The objective was a density of states near the Fermi level of 0.736 states/eV per atom, within 0.030 states/eV per atom, from one of 15 crystals that contain tantalum. Candidates were calculated one after another in Quantum ESPRESSO 7.5 with AM05. The crystal structures had been relaxed with r2SCAN beforehand.

The table below gives the known mean atomic mass for every candidate.

| candidate | mean atomic mass (u) |
|---|---|
| Ti2Ta2NbC5 (R3m) | 61 |
| TaPt6Mo (P-6m2) | 181 |
| Ba2TaBiO6 (P4/mmm) | 76 |
| Ta2Rh (I4/mcm) | 155 |
| TaCo3 (Cu3Au type) | 89 |
| TaSiGe (Fdd2) | 94 |
| TaWN2 (Imm2) | 98 |
| TaRh6Mo (P-6m2) | 112 |
| TaNbRh6 (P4/mmm) | 111 |
| TaWC2 (Pmm2) | 97 |
| NaLaTa2O6 (Fm-3m) | 62 |
| TaWSi3Ge (Cm) | 87 |
| TiTaCN (P4/mmm) | 64 |
| TaNbN2 (Imm2) | 75 |
| Ti2TaNbN4 (Cmmm) | 53 |

Earlier results for crystals that contain tantalum showed that those with a higher mean atomic mass mostly had a higher density of states near the Fermi level. This trend was used to choose the next candidate. The first candidate was Ba2TaBiO6, with a density of states near the Fermi level of 0.093 states/eV per atom. Too low. The next candidate, Ta2Rh, had a higher mean atomic mass (155 u) and gave 0.721 states/eV per atom. The requirement was met, and no further crystals were examined.